Task: set the share of S replaced by Se so that the band gap of Cu2HgSiS4 (I-42m) is 1.028 eV, within 0.030 eV. Method: HSE06. Program: the unnamed code. Runs are possible only at 0, 25, 50, 75 and 100 %.

Start at 0 %. The run gives 1.651 eV.

Run 1 was at an end of the available range. The value was too high. The search continues on the one remaining side. Setting 50 % gives 1.361 eV.

Not far enough yet. Going further, to 75 %, gives 1.145 eV.

A linear estimate from the last two runs gives about 89 %. The run is made at 100 %, the nearest setting. Result: 1.012 eV.

This lies within the tolerance. The search is complete after four runs.